**Search among crystals that contain carbon for a target band gap**

The aim is to identify which of 13 crystals that contain carbon has a band gap of 1.825 eV within 0.300 eV. Candidates are calculated one after another with G0W0@PBEsol in VASP. These calculations were performed on structures that had already been relaxed at the PBE level. The mean atomic mass of each candidate is already known and is listed in the following table.

| candidate | mean atomic mass (u) |
|---|---|
| MgAl2C2 (P-3m1) | 20.5 |
| Ag2CO3 (P2_1/m) | 46.0 |
| SnC (wurtzite) | 65.4 |
| SiC (P3m1) | 20.0 |
| ZrSiC2 (R3m) | 35.8 |
| MgCO3 (R-3c) | 16.9 |
| SnC (zinc blende) | 65.4 |
| K2PtC2 (P-3m1) | 59.5 |
| Si2CO6 (C2) | 18.2 |
| SiPbC2 (P6_3mc) | 64.8 |
| CdCO3 (R-3c) | 34.5 |
| SnC (P6_3mc) | 65.4 |
| SiGePb2C4 (P3m1) | 70.4 |

The choice of candidates is guided by earlier results for crystals that contain carbon, in which a higher mean atomic mass mostly goes with a smaller band gap. The calculation of MgAl2C2 is carried out first and gives 2.453 eV. This result is above the target, so a crystal with a higher mean atomic mass is taken next: CdCO3, whose mean atomic mass is 34.5 u. It gives 4.578 eV. Contrary to expectation, CdCO3 gives a value further from the target. This indicates that the mean atomic mass is not all that counts, and further candidates are considered. A higher mean atomic mass is sought in the next candidate because the last result lies above the target. This leads to SiPbC2, with 64.8 u, which gives 0.735 eV. From the last two results, a linear estimate points to a mean atomic mass of roughly 56.2 u. Among those left, K2PtC2 is closest with 59.5 u. It returns 1.347 eV. The last result falls short of the target. A candidate with a lower mean atomic mass is therefore calculated: Ag2CO3 (46.0 u), which yields 1.804 eV. This is within the tolerance around the target of 1.825 eV, so this crystal is the one sought. The search is ended after five runs.